Finding a crystal with a target maximum gap near the Fermi level among oxygen-doped crystals

Out of 12 oxygen-doped crystals, which has a maximum gap near the Fermi level of 0.53 eV, within 0.10 eV? I computed candidates one after another with r2SCAN in the unnamed plane-wave code.

Here are the candidates with their change in volume per atom, taken from earlier calculations:

\begin{tabular}{lrrr}
\hline
candidate & crystal structure & defect & change in volume (\%) \\
\hline
Si3N4 & P6\_3/m & O-doped, cell of 28 atoms & 0.97 \\
MgZnSi2N4 & P2\_1 & O-doped, cell of 32 atoms & 1.60 \\
Si5PbN8 & R-3m & O-doped, cell of 28 atoms & 15.28 \\
Sc4In3N7 & C2/m & O-doped, cell of 28 atoms & -0.04 \\
Sc5InN6 & P2/m & O-doped, cell of 24 atoms & -0.31 \\
AlGaInAsP2 & Cm & O-doped, cell of 36 atoms & -1.55 \\
Sc4InN5 & C2/m & O-doped, cell of 30 atoms & -0.23 \\
Sc3AlInN5 & Cm & O-doped, cell of 30 atoms & -0.17 \\
SiGe5N8 & Cc & O-doped, cell of 28 atoms & 1.93 \\
KHF2 & I4/mcm & O-doped, cell of 32 atoms & 0.81 \\
Mg3BN3 & P4/mmm & O-doped, cell of 56 atoms & -0.44 \\
Cu4SnP10 & R3m & O-doped, cell of 30 atoms & -2.01 \\
\hline
\end{tabular}

Earlier results for oxygen-doped crystals show that a larger change in volume per atom mostly goes with a larger maximum gap near the Fermi level, which guides the choice here.

First up: O-doped MgZnSi2N4, giving 3.42 eV.

Too high. A smaller change in volume per atom should help, so O-doped Cu4SnP10 (−2.01 %) comes next and yields 0.43 eV.

It matches 0.53 eV, which ends the search after two runs.